### Control of the pressure to set the lattice parameter c of Ni3B (Pnma)

Calculations with r2SCAN (VASP 6.6.1) are used to find the pressure that brings the lattice parameter c of Ni3B (Pnma) to 4.3199 Å, within 0.0030 Å. Calculations are available only at the following settings: 0, 3, 6 and 12 GPa.

The first setting, 0 GPa, yields 4.3380 Å. The result so far is too high. Given that pressure usually shortens the lattice parameters, 6 GPa is chosen next and yields 4.3049 Å. The linear estimate is 3.3 GPa. The nearest setting, 3 GPa, is calculated next and gives 4.3211 Å. This meets the target of 4.3199 Å within tolerance, and the search stops.